My question here is which of 12 crystals that contain ruthenium reaches a net spin moment per atom of 0.957 μB, with a tolerance of 0.030 μB. I answered it by calculating candidates one after another with PBE in VASP.

The following table summarises the density of states near the Fermi level of each candidate, taken from calculations carried out earlier.

```
candidate,structure,DOS within 0.2 eV of the Fermi level (states/eV per atom)
CoRuSiGe,Pm,0.6
MnRu2Si,Heusler,0.6
Ca2NbRuO6,I4/m,0.4
LaRuBi2O6,R3,0.5
LuAg2RuO4,C2/m,0.4
TaRuO4,Cmmm,0.6
Co3Cu2Ru,P3m1,0.9
CoCu2Ru,Heusler,1.1
Co3Ni3Ru2,P4mm,1.5
Ba2RuO4,I4/mmm,0.5
HfRuPb2O6,P4/mmm,0.3
NiAgRu,Fmm2,1.5
```

Earlier results for crystals that contain ruthenium show that those with a higher density of states near the Fermi level mostly have a larger net spin moment per atom. I use this to guide the choice of the next candidate.

For LaRuBi2O6, the first candidate, I obtain 0.100 μB. As the value is too low, I went on to Co3Ni3Ru2, whose density of states near the Fermi level of 1.5 states/eV per atom is higher. The calculation gives 0.953 μB. The search is over: this is the crystal that meets the target of 0.957 μB.